My aim in this section is to find the strain along [1-100] under uniaxial stress at which Mg3Zn3Cd2O8 (P3m1) attains a transverse strain of -0.5 %, to within 0.1 %. The calculations were done with MACE-MPA-0, using MACE. The available data are limited to the settings -3, -1.5, +1.5 and +3 %.

A first calculation at +3 % yields -1.0 %. The value so far is too low. Since a crystal that is stretched in one direction usually shrinks across it, I move to -1.5 %, which gives 0.5 %. Drawing a straight line through the two most recent points, I expect the target at about +1.5 %. The nearest setting I can use is +1.5 %, giving -0.5 %. With this result inside the tolerance, no further runs are needed. The search took three runs.